Target: a maximum lasting d-shell moment of 0.129 μB within 0.008 μB. Candidates: 9 crystals of two elements. Calculations: PBEsol+DMFT, w2dynamics, one at a time. The geometries used here come from a relaxation with r2SCAN. The DMFT results are for the paramagnetic state at 600 K.

Values of maximum instantaneous d-shell moment from earlier calculations are as follows.

| candidate | max. instantaneous moment of a d shell (μB) |
|---|---|
| TiSn (NiAs type) | 1.60 |
| MnAl (CsCl type) | 2.90 |
| Al5Mo (P6_322) | 1.73 |
| Al2Ni (I4_1/amd) | 0.93 |
| VW (Cmmm) | 1.84 |
| NbAu3 (P4/mmm) | 1.77 |
| IrRu3 (P6_3/mmc) | 1.58 |
| NbIr (P4/mmm) | 1.71 |
| V4N5 (I4/m) | 1.66 |

In earlier results for crystals of two elements, the maximum lasting d-shell moment is mostly larger where the maximum instantaneous d-shell moment is larger. This is used to select among the candidates. First candidate: IrRu3, with a maximum lasting d-shell moment of 0.094 μB. The result falls short of the target. Next: TiSn, whose maximum instantaneous d-shell moment is larger (1.60 μB). Result: 0.128 μB. TiSn meets the target with 0.128 μB, after two runs.